This section describes a search over 9 crystals that contain tin. The target is a maximum zone-centre phonon frequency without LO shift of 489.8 cm⁻¹, with a tolerance of 20.0 cm⁻¹, and each maximum zone-centre phonon frequency without LO shift is computed with MACE-MPA-0 in MACE 0.3.16, one candidate at a time.

For each candidate, the mean nearest-neighbour distance from earlier calculations is listed here.

\begin{tabular}{lrr}
\hline
candidate & structure & mean nearest-neighbour distance (Å) \\
\hline
CuSn8Sb & C222 & 2.8350 \\
Ni3AuSn4 & C2/m & 2.6048 \\
ZnFe6Sn & P2/m & 2.4857 \\
Sn3Se2O4 & C2 & 2.0942 \\
CuPdSnBi & P3m1 & 2.6987 \\
CaZrSnPbO6 & F-43m & 2.2302 \\
Ni3Ag3Sn2 & P4mm & 2.6912 \\
TiVSn2S8 & C2/m & 2.4444 \\
Ba2SrTi2SnO9 & Cmmm & 2.1611 \\
\hline
\end{tabular}

In crystals that contain tin, as earlier results show, the maximum zone-centre phonon frequency without LO shift mostly decreases as the mean nearest-neighbour distance becomes larger. This served as our guide in the search.

1. First we calculate ZnFe6Sn and obtain 266.5 cm⁻¹.
2. Too low, so we move to a smaller mean nearest-neighbour distance. The candidate CaZrSnPbO6 has 2.2302 Å and gives 791.4 cm⁻¹.
3. A straight-line estimate through the latest two results gives a mean nearest-neighbour distance of about 2.3770 Å. Of the candidates not yet calculated, TiVSn2S8 lies nearest, at 2.4444 Å, and yields 311.4 cm⁻¹.

After three runs, the search ends without a match. The results so far and the rule that guided the search both point to a wanted crystal with a mean nearest-neighbour distance between 2.2302 Å and 2.4444 Å, but none of the candidates not yet tried falls in that range. The closest result was that of TiVSn2S8, at 311.4 cm⁻¹.